# Which of the crystals that contain indium reaches a given effective hole mass

Which of 13 crystals that contain indium has an effective hole mass of 0.520 mₑ, within 0.060 mₑ? This is answered by calculating the effective hole mass of one candidate at a time, with PBEsol in GPAW. The following table collects the minimum direct gap of the candidates, as found in earlier calculations.

| candidate | structure | minimum direct gap (eV) |
|---|---|---|
| LiInS2 | I-42d | 2.16 |
| In2HgTe4 | I-4 | 0.51 |
| Al2InAsP2 | P3m1 | 1.61 |
| Al3In2P4N | Cm | 0.71 |
| Zn2Al3InO8 | R-3m | 2.90 |
| ScInN2 | P3m1 | 1.44 |
| Al2InAs3 | Cm | 1.05 |
| ScInSi2O7 | C2 | 3.61 |
| Li2In2Te3S | C2 | 1.38 |
| CsInSe2 | I4/mcm | 1.72 |
| AlIn2AsP2 | I-4m2 | 0.87 |
| InAg7S4 | C2/m | 0.93 |
| Al2GaInSe6 | Pm | 0.76 |

Earlier results for crystals that contain indium show that those with a larger minimum direct gap mostly have a larger effective hole mass. This guides the choice of candidates.

The first candidate is Al2InAs3, and its effective hole mass comes out as 0.196 mₑ.

That is below the target. The next candidate therefore has a larger minimum direct gap: Al2InAsP2, at 1.61 eV, which gives 0.247 mₑ.

Too low, so the next choice is LiInS2, whose minimum direct gap is larger (2.16 eV). The result is 0.607 mₑ.

By a linear estimate from the last two results, the target corresponds to a minimum direct gap near 2.03 eV. The closest remaining candidate is CsInSe2 (1.72 eV), which yields 0.545 mₑ.

With this result the search is complete. It took four runs in total.